Matching a wanted minimum direct gap across crystals that contain aluminium

Which of 16 crystals that contain aluminium reaches a minimum direct gap of 1.708 eV, within 0.100 eV? To answer this, the minimum direct gap is computed with r2SCAN in VASP 6.6.1 for one candidate at a time. A prior relaxation with PBE provided the crystal structures on which these calculations are based. The mean atomic mass of every candidate is already known and is listed in the table below.

\begin{tabular}{lrr}
\hline
candidate & structure & mean atomic mass (u) \\
\hline
Al2InP2N & I-4m2 & 40.8 \\
LaAl2BiO6 & R32 & 49.8 \\
AlB5N6 & P3m1 & 13.8 \\
ScAl2InN4 & P3m1 & 33.7 \\
Al6GaAs6P & Imm2 & 50.9 \\
Al2GaB2N5 & R3m & 21.5 \\
AlGa3InSb5 & Imm2 & 96.0 \\
Al2Ga3As3P2 & R3m & 55.0 \\
Sc2AlN3 & Immm & 26.5 \\
AlGaAu2O4 & P-3m1 & 69.3 \\
SrHfAl2O6 & P4/mmm & 41.6 \\
Al2S3 & P6\_1 & 30.0 \\
Al3InO6 & R-3 & 29.2 \\
AlGaBi2O6 & R-3 & 61.1 \\
AlGaIn2N4 & Cm & 47.8 \\
Al3Ga3In2N8 & Cm & 39.5 \\
\hline
\end{tabular}

For crystals that contain aluminium, a higher mean atomic mass has mostly been found together with a smaller minimum direct gap in earlier results. The search uses this to decide which candidate to calculate next.

Beginning with Al2Ga3As3P2, the workflow obtains a minimum direct gap of 1.377 eV. Since the result lies below the target, a crystal with a lower mean atomic mass is taken next: LaAl2BiO6, at 49.8 u, which gives 3.136 eV. Following a straight line through the previous two results, the target should lie at a mean atomic mass near 54.0 u. Of the crystals not yet calculated, Al6GaAs6P (50.9 u) is closest, giving 1.765 eV. Since the result lies within the tolerance around the target of 1.708 eV, this crystal is the one sought, and the search is complete.